## Minimum direct gap of Ge2SeS (single layer) as a function of biaxial strain in its plane

Calculations with LDA in FLEUR are used to locate the biaxial strain in its plane at which the minimum direct gap of Ge2SeS (single layer) equals 1.152 eV to within 0.006 eV. All calculations used structures relaxed beforehand with PBEsol. Runs are available only at 0, +0.5, +1 and +1.5 %.

The search starts at 0 %, where the value is 1.043 eV.

The starting run, at the edge of the range, returned a value below the target. This leaves settings on a single side. The run with +1 % follows and yields 1.119 eV.

A linear estimate from the last two runs puts the target near +1.43 %. The closest setting available is +1.5 %, and it yields 1.155 eV.

This meets the target of 1.152 eV within the allowed deviation. No further runs are needed.